We looked for the strain along [001] under uniaxial stress at which the band gap of ZrHfTi2O8 (C222) comes to 2.206 eV, give or take 0.005 eV. All runs were done with PBEsol in VASP 6.6.1. Keep in mind that results exist only at 0, +1.2, +2.4 and +3.6 %.

At 0 %, the first result is 2.239 eV.

An extreme setting was tried first. The value there is too high. Only one direction is left open. Setting +2.4 % is run next. It yields 2.171 eV.

Going by a straight line through the last two runs, the target should be at about +1.2 %. Running at the nearest setting, +1.2 %, gives 2.207 eV.

That counts as a match for the target, and the search ends here after three runs.